This brief seeks the biaxial strain in the (100) plane that brings the maximum zone-centre phonon frequency without LO shift of SiO2 (rutile) to 919.7 cm⁻¹ within 1.0 cm⁻¹, using PBEsol in VASP 6.6.1. The choice of setting is confined to -1, -0.5, 0, +0.5 and +1 %.

Starting at +1 % gives 913.2 cm⁻¹. An extreme setting was tried first and gave too low a value. The remaining options all lie on one side, so 0 % comes next: 925.9 cm⁻¹. A straight line through the last two runs reaches the target at about +0.49 %. The nearest available setting is +0.5 %, which gives 919.9 cm⁻¹. That is close enough to 919.7 cm⁻¹, and the search finishes here.